Here's a search through 10 crystals of space group C2/m that contain fluorine for a band gap of 1.88 eV (tolerance 0.20 eV). Each band gap is a PBEsol calculation in GPAW, done one candidate at a time. These are the formation energy values from earlier calculations, one per candidate:

```
candidate   formation energy (eV/atom)
Bi4N3F3                          -0.60
Sb4N3F3                          -0.58
Ge2OF5                           -2.21
Ba2GeSnF12                       -3.10
InBiOF5                          -2.03
Sr3PbF8                          -3.54
InSbOF5                          -2.11
Rb5KF6                           -2.66
BaSr3F8                          -3.91
Rb4FeAgF8                        -2.31
```

Among crystals of space group C2/m that contain fluorine, the earlier data show formation energy and band gap mostly moving in opposite directions: a higher formation energy usually means a smaller band gap. The choice of candidates follows that.

The first candidate is Sr3PbF8, and its band gap comes out at 4.98 eV. Too high. Moving to a higher formation energy, the next candidate is Ge2OF5 (-2.21 eV/atom), which gives 3.15 eV. That's above the target. Next is InBiOF5, whose formation energy is higher at -2.03 eV/atom, and it gives 0.00 eV. Too low means going to a lower formation energy. For InSbOF5 (formation energy -2.11 eV/atom) the result is 0.60 eV. After four runs, I have to report that the search came up empty. The results and the search rule both point to a formation energy somewhere between -2.21 eV/atom and -2.11 eV/atom, and there's no untried candidate in that interval. Ge2OF5's value of 3.15 eV was the nearest we got.